At which thickness of a film with (110) faces does the mean nearest-neighbour distance of AlP (zinc blende) equal 2.3380 Å, within 0.0007 Å? Calculations with PET-OMAD-S in UPET settle it. The search is limited to 5.8, 9.7, 13.5 and 17.4 Å. Runs cannot be made at any other setting.

The first run is at 9.7 Å. It gives 2.3421 Å. The value is too high. With only one run, the right direction is unclear. The second run, at 13.5 Å, gives 2.3468 Å. The value moved away from the target. So the search turns round, to 5.8 Å. The result is 2.3378 Å. This is within the tolerance. The search ends.